The question addressed is at which biaxial strain in the (001) plane the band gap of Zn3CdO4 (Cm) comes to 0.328 eV, within 0.005 eV. It is answered with PBE calculations in VASP 6.6.1. The available settings are limited to 0, +0.75, +1.5 and +2.25 %.

A first run is made at 0 % and gives 0.358 eV.

The first run was made at one end of the available settings, and its value was too high. Only settings on one side remain, so +0.75 % was run next. It gave 0.326 eV.

The tolerance is met, and the search is concluded after two runs.